**The ionisation energy of films that contain gallium: a targeted search**

The target is an ionisation energy of 5.151 eV, within 0.040 eV, among 8 films that contain gallium. The ionisation energy is obtained for one candidate at a time from PBE+D3(BJ) calculations in GPAW. All values refer to crystal structures that had been relaxed with PBEsol in an earlier step.

For each candidate, the band gap has been obtained in earlier calculations. These values are as follows.

| candidate | crystal structure | film | band gap (eV) |
|---|---|---|---|
| Ga3InAs2P2(010) | Cm | 10.0 Å | 0.896 |
| GaCuSe2(110) | I-42d | 4.0 Å | 1.935 |
| GaIn2AsN2(11-20) | P3m1 | 5.4 Å | 0.213 |
| GaAlN2(11-20) | P3m1 | 7.9 Å | 2.219 |
| AlGaInSb3(010) | Imm2 | 8.9 Å | 0.622 |
| GaInAsN(11-20) | P3m1 | 3.7 Å | 1.985 |
| Ga3SbAsP(11-20) | P3m1 | 6.1 Å | 0.245 |
| AlGa2N3(010) | Imm2 | 18.9 Å | 2.227 |

Earlier results for films that contain gallium show that those with a larger band gap mostly have a higher ionisation energy. This guides the choice of candidates. The search begins with GaIn2AsN2(11-20), which gives 4.665 eV. This is too low, so a crystal with a larger band gap is taken next: Ga3InAs2P2(010), whose band gap is 0.896 eV. It gives 5.089 eV. As the value falls short of the target, the next candidate is chosen with a larger band gap. This is GaCuSe2(110) (1.935 eV), which yields 5.546 eV. After three runs, no crystal satisfying the criterion has been found. The results obtained and the rule that directed the search indicate a band gap in the range from 0.896 eV to 1.935 eV for the wanted crystal. No candidate that has not yet been tried lies in this range. The nearest value recorded is 5.089 eV, for Ga3InAs2P2(010).